The question here is which of 12 crystals of three elements has a Debye temperature of 470.5 K, to within 10.0 K. We calculate the Debye temperature for one candidate at a time with PBEsol in GPAW.

Earlier calculations give the following volumes per atom for the candidates.

```
candidate              volume per atom (Å³)
LuPdSb (half-Heusler)                 22.17
SiGe4Sn (P3m1)                        24.25
Al2GaAs3 (I-4m2)                      22.99
Al2CoRu (Heusler)                     12.35
AlIn5P6 (P-4m2)                       24.40
Al2NiCu (P4/mmm)                      12.32
InTlTe5 (I-4)                         33.20
ZnSiO3 (R-3c)                         10.60
MgPbP2 (I-42d)                        26.15
AlCuTe2 (Pmn2_1)                      27.01
Ti2RuMo (P4/mmm)                      14.70
Si2Ge3Sn (Cm)                         23.63
```

Previous results for crystals of three elements point to a trend: a larger volume per atom mostly comes with a lower Debye temperature. The search follows this trend.

The first candidate is SiGe4Sn, and its Debye temperature comes out as 323.3 K. The value falls short of the target, which points to a smaller volume per atom. The next candidate is Ti2RuMo, with 14.70 Å³, giving 431.5 K. From a straight line through the last two results, the volume per atom we want is about 11.26 Å³. The nearest remaining candidate is ZnSiO3 (10.60 Å³), giving 470.4 K. The result meets the target of 470.5 K, so this is the crystal we wanted.